Search among 9 crystals that contain cadmium for a mean nearest-neighbour distance of 2.025 Å, tolerance 0.030 Å. Method: SevenNet-l3i5 in SevenNet, one candidate per run. The table lists the known mean atomic mass of each candidate.

| candidate | structure | mean atomic mass (u) |
|---|---|---|
| Mg2ZnCdO4 | Pm | 36.3 |
| MgCdPb2N4 | I-4 | 75.9 |
| CdAl2O4 | spinel | 32.9 |
| BaCd2BiSb | P3m1 | 138.6 |
| Mg3CdF8 | Amm2 | 28.1 |
| Cd5PbSe3S3 | P3m1 | 91.9 |
| CdCu2GeTe4 | I-4 | 102.8 |
| CdSe | rock salt | 95.7 |
| CdHgTeSe | Pmm2 | 129.9 |

In earlier results for crystals that contain cadmium, mean atomic mass and mean nearest-neighbour distance mostly rise together. A higher mean atomic mass points to a larger mean nearest-neighbour distance. The next candidate is picked on that basis.

Start: CdAl2O4, with a mean nearest-neighbour distance of 1.985 Å. Too low. We choose Mg2ZnCdO4, with a higher mean atomic mass of 36.3 u. It gives 2.016 Å. That matches the target of 2.025 Å. This is the crystal sought.